### Finding the pressure that gives NaCNO (R3m) a desired band gap

At which pressure does the band gap of NaCNO (R3m) come to 5.160 eV, within a tolerance of 0.010 eV? To answer this, a series of r2SCAN calculations was run in VASP 6.6.1. Calculations are available only at 0, 2.5, 5 and 7.5 GPa, so the answer can be given only in terms of these settings.

At 0 GPa, the initial run produces 4.998 eV.
With the first run at one end of the range producing a value that was too low, only settings lying on one side were left to examine. Of these, 2.5 GPa came next, and the result was 5.089 eV.
A linear estimate from the two latest runs gives about 4.5 GPa for the target, and the nearest available setting, 5 GPa, produces 5.157 eV.
This lies within the tolerance of the target, and the search therefore ends here.